## Finding the pressure that gives W (bcc) its wanted volume per atom

This search asks at which pressure W (bcc) reaches a volume per atom of 15.193 Å³, within 0.020 Å³. ABINIT with LDA supplies the values. The available runs use 0, 2, 4 and 8 GPa, and nothing lies in between.

The first run, at 0 GPa, gives 15.359 Å³. At this point the value is too high. The next run uses 2 GPa, because pressure lowers the volume per atom, and it gives 15.269 Å³. From a straight line through the last two points, the target lies at about 3.7 GPa. The nearest setting, 4 GPa, gives 15.183 Å³. With this value inside the tolerance, no further run is needed.